**Search among crystals that contain phosphorus for a crystal with a specified minimum direct gap**

To identify a crystal with a minimum direct gap of 1.799 eV (tolerance 0.100 eV) among 11 crystals that contain phosphorus, PBE+D3 calculations were run in SIESTA for one candidate at a time.

The mean atomic mass was already known for every candidate and is listed below.

\begin{tabular}{lrr}
\hline
candidate & structure & mean atomic mass (u) \\
\hline
P2O5 & Fdd2 & 20.28 \\
BP & zinc blende & 20.89 \\
Ag3PO3 & R3c & 57.51 \\
Ga3InAsP3 & Amm2 & 61.48 \\
MgZnPF & P-6m2 & 34.91 \\
Al4SbAsP2 & P-42m & 45.82 \\
AlGa2InP4 & P3m1 & 50.64 \\
LiZnP & half-Heusler & 34.43 \\
AlP & zinc blende & 28.98 \\
GaP & zinc blende & 50.35 \\
GaIn2P3 & Cm & 65.38 \\
\hline
\end{tabular}

Earlier results for crystals that contain phosphorus showed that those with a higher mean atomic mass mostly had a smaller minimum direct gap. This guided the choice of candidates. The initial candidate, AlP, gave a minimum direct gap of 3.400 eV. The value was above the target. A crystal with a higher mean atomic mass, Al4SbAsP2 at 45.82 u, was calculated next and yielded 0.581 eV. The straight line through the previous two results reached the target at a mean atomic mass of about 38.54 u. Among those left, MgZnPF was nearest, at 34.91 u, and its result was 0.324 eV. The result for MgZnPF moved away from the target, against the rule of thumb, so the mean atomic mass did not determine the outcome by itself. The search continued. Since the value fell short of the target, the next candidate had a lower mean atomic mass. This was LiZnP (34.43 u), which gave 1.772 eV. With this result, the crystal that was looked for had been found.